Tuning the density of TiWSiC (R3m) by biaxial strain in the (0001) plane

Goal: a density of 8.54 g/cm³ (within 0.02 g/cm³) for TiWSiC (R3m), reached by changing the biaxial strain in the (0001) plane. Calculations were done with r2SCAN in VASP 6.6.1. Only the settings -2.4, -1.2, 0, +1.2 and +2.4 % were available for the runs.

The first run, at −2.4 %, gave 8.81 g/cm³. Because stretching a crystal usually lowers its density and the last result was too high, the next setting followed directly: 0 %. Its run gave 8.63 g/cm³. Drawing a straight line through the last two results put the target near +1.2 %. The closest setting we could use was +1.2 %. It gave 8.54 g/cm³. This was within the tolerance, so the search ended after three runs.